## Which of the crystals of space group P4/mmm has the required formation energy

Among 11 crystals of space group P4/mmm, we seek one whose formation energy is -1.062 eV/atom, to within 0.100 eV/atom. Each candidate is calculated in turn with PBEsol, using VASP.

Earlier work has established the mean nearest-neighbour distance of all candidates. The values are as follows.

```
candidate   mean nearest-neighbour distance (Å)
SnPb3Te4                                   3.19
ZrPbSeO2                                   2.37
Co2PtSi3                                   2.44
CaSn2PbSe6                                 2.82
CaZr2SnO6                                  2.22
Sr2TaInO6                                  2.14
Co2RuMo                                    2.56
BaMn2SnO6                                  2.06
MgNbPt2                                    2.77
Na5NiSO2                                   2.19
TaVCo2                                     2.47
```

Among crystals of space group P4/mmm, a larger mean nearest-neighbour distance has mostly gone together with a higher formation energy in earlier results. We use this tendency to choose among the candidates. Starting with CaSn2PbSe6, we obtain -0.281 eV/atom. The result exceeds the target. We therefore turn to Co2RuMo, whose mean nearest-neighbour distance is smaller at 2.56 Å, and obtain -0.025 eV/atom. The result for Co2RuMo has moved away from the target, contrary to the rule of thumb. Evidently the mean nearest-neighbour distance is not all that determines the outcome. The search continues. As the result is too high, we proceed to Na5NiSO2, whose mean nearest-neighbour distance of 2.19 Å is smaller. The calculation gives -1.076 eV/atom. This crystal is therefore the one sought, and the search ends here.